## Finding the biaxial strain in the (0001) plane that gives CdHgS2 (R3m) the wanted in-plane stress

To find out at which biaxial strain in the (0001) plane the in-plane stress of CdHgS2 (R3m) equals 1.20 GPa within 0.20 GPa, a series of PET-OMAD-S runs was made in UPET 0.3.1. We only have calculations at -2.4, -1.2, +1.2 and +2.4 %, so those are the settings to choose from.

At -2.4 %, the first result is -2.27 GPa. The value so far is too low. Since more stretching needs more tensile stress, the next setting to try is +1.2 %, which gives 1.11 GPa. This is close enough to the target of 1.20 GPa, and the search ends after two runs.